Searching films that contain oxygen for one with a wanted electron affinity

Here is how I searched the 8 films that contain oxygen for one with an electron affinity of 3.84 eV, to within 0.10 eV. Each electron affinity was calculated separately with MS2 in GPAW. The crystal structures themselves had been relaxed beforehand with PBE.

From earlier calculations, the band gap of each candidate is already known, as the table below shows.

```
candidate       crystal structure                     film  band gap (eV)
Mg3Zn2O5(0001)                  –  11 Å, Zn at the surface           2.12
SiCO4(010)                      –    8 Å, O at the surface           6.17
TiGe2O6(001)                   C2                    5.9 Å           3.18
MgO(0001)                       –  11 Å, Mg at the surface           3.59
Al2O3(11-20)                  R-3                    9.7 Å           4.02
GaPO4(100)                    I-4                   10.0 Å           3.43
GeO2(001)                P4_2/mnm                    8.7 Å           0.74
Si2TeC2O7(010)                  –   8 Å, Te at the surface           1.91
```

In earlier results for films that contain oxygen, the ones with a larger band gap mostly have a smaller electron affinity, so I picked candidates with that in mind.

I started with GeO2(001), whose electron affinity came out at 6.58 eV. Since the result was above the target, I moved to MgO(0001), with a larger band gap of 3.59 eV, and got 2.06 eV. From a straight line through the last two results I estimated a band gap of about 2.47 eV, and Mg3Zn2O5(0001), at 2.12 eV, was the closest one still untried. Its result was 3.80 eV. That makes this crystal the one being looked for, and the search stops here.